### The volume per atom of crystals of space group P2_1/m and the search for a set value

The task: find, among 14 crystals of space group P2_1/m, one with a volume per atom of 10.780 Å³, to within 0.700 Å³. Each candidate is calculated separately with r2SCAN in VASP 6.6.1.

We already have the mean atomic mass for all candidates. They are listed here.

```
candidate  mean atomic mass (u)
ZrTi3Si4                     43
MnWB4                        47
GeSn2P4                      62
Na2ScPCO7                    20
GeSn2As4                     87
LuAlO3                       50
LaLuO3                       72
GeSn2N4                      52
SnPb2S3                     105
CdSnO2                       66
Rb2Li2SeS                    49
Ba2HI2F                      91
LuScO3                       54
NiPdGe2                      78
```

For crystals of space group P2_1/m, a higher mean atomic mass mostly means a larger volume per atom. We use this to choose the next candidate.

We start with LuScO3. The result is 11.976 Å³. This is too high. So the next crystal should have a lower mean atomic mass. We take LuAlO3, with mean atomic mass 50 u. It gives 11.060 Å³. So the search ends with this crystal, close enough to 10.780 Å³.